Calculations with SevenNet-0, carried out in SevenNet, were used to determine the biaxial strain in the (001) plane at which the mean nearest-neighbour distance of ZrHf2CN2 (C2) equals 2.2576 Å within 0.0020 Å. The search is restricted to the computed settings, namely -2.4, -1.2, 0, +1.2 and +2.4 %.

Starting at 0 %, the value obtained is 2.2747 Å. As stretching a crystal usually moves its atoms apart, and the value obtained so far was too high, the search continued with −2.4 %. The result was 2.2579 Å. As the result falls within the tolerance, the search is complete.